Runs with PBE in Quantum ESPRESSO 7.5 are used to locate the biaxial strain in the (001) plane at which the density of Y2SiGeO7 (Pm) equals 4.42 g/cm³, within 0.01 g/cm³. Available settings for the runs: -2, -1, 0, +1 and +2 %. No other values can be run.

First run at 0 %: 4.31 g/cm³. So far the value is too low. The next run uses −1 %, chosen because stretching a crystal usually lowers its density. It gives 4.37 g/cm³. From a linear estimate through the last two points, the target lies at about −1.8 %. The nearest setting available is −2 %, which gives 4.42 g/cm³. The target was 4.42 g/cm³, and this result is within tolerance. Done.